Goal: find which of 13 crystals that contain tellurium has a shear modulus of 16.64 GPa, within 0.50 GPa. We calculate the shear modulus one candidate at a time with PBEsol+D3 in SIESTA 5.4.2. Below, the table gives each candidate with its volume per atom from earlier calculations.

```
candidate,structure,volume per atom (Å³)
Zn2TeSe,P3m1,25.249
Zn3Te2S,I-4m2,24.004
In2TeSe,P6_3mc,31.725
Cd5TeSe2S2,I-4m2,26.728
Zn2TeSe,Pmn2_1,25.063
ZnCdTe2,P3m1,30.924
InBiTeSe2,R3m,27.333
P2Te2Se,R-3m,23.541
Ga2TeSe,R3m,26.859
Mg2HgTe2Se,I-4m2,30.928
MgTe,NiAs type,25.776
Ga2TeSe,P-6m2,27.108
In2TeSe,R3m,31.568
```

Within crystals that contain tellurium, earlier results show that a larger volume per atom mostly means a lower shear modulus. The search relies on this rule for these crystals only.

1. We begin the search at Zn3Te2S, which yields 24.09 GPa.
2. The result lies above the target. Next is InBiTeSe2, whose volume per atom is larger (27.333 Å³), and it yields 19.99 GPa.
3. The linear estimate from the last two results points to a volume per atom near 30.053 Å³. The closest remaining candidate is ZnCdTe2, at 30.924 Å³. Result: 16.29 GPa.

That settles it. This crystal is the one sought, found after three runs.